Here is how I found the strain along [0001] under uniaxial stress at which AlAgO2 (P6_3/mmc) has a band gap of 1.281 eV, to within 0.010 eV. All runs were done with PBEsol in VASP 6.6.1. I should add that I can only run the calculations at 0, +1, +2 and +3 % and at nothing in between.

To begin with I tried 0 %, which gave 1.571 eV.

With the first run at the very end of the range and its value too high, there was just one direction left to go. +2 % came next and gave 1.379 eV.

The last two runs, joined by a straight line, point to about +3.0 %. I ran the nearest setting available, +3 %, which came out at 1.282 eV.

Since this lies within the tolerance, the search was complete after three runs.